### Finding a crystal with a chosen ionisation energy among films with (100) faces

Which of 11 films with (100) faces has an ionisation energy of 6.64 eV, within 0.10 eV? We calculate the ionisation energy with r2SCAN in VASP 6.6.1, one candidate after another. Earlier calculations give the band gap of each candidate, as the following table lists.

```
candidate         crystal structure    film  band gap (eV)
GaIn4Sb5(100)                 I-4m2   7.0 Å          0.347
SiC(100)                       C2/m  19.9 Å          0.740
ThSiO4(100)                I4_1/amd  10.7 Å          4.921
BaSrCa2Sb2O(100)               I4mm   4.8 Å          0.964
Sc2O3(100)                     C2/m   5.6 Å          4.357
Al2Ga3Sb5(100)                 Imm2   8.7 Å          0.935
B2Te5(100)                     I4/m  11.5 Å          0.796
ZrTiO4(100)                    Pmma   5.8 Å          2.652
Sr2HfSnO6(100)                 I4/m  11.4 Å          3.243
NbSi2BiO8(100)                I-4m2   3.4 Å          1.478
CdHg4S5(100)                   Imm2   6.2 Å          1.296
```

The choice follows a trend from earlier results for films with (100) faces: where the band gap is larger, the ionisation energy is mostly higher as well. The search starts at B2Te5(100), whose ionisation energy is 5.28 eV. To bring the result up, we take a crystal with a larger band gap, namely ZrTiO4(100) at 2.652 eV. Its result is 6.70 eV. This crystal meets the target of 6.64 eV, and the search stops.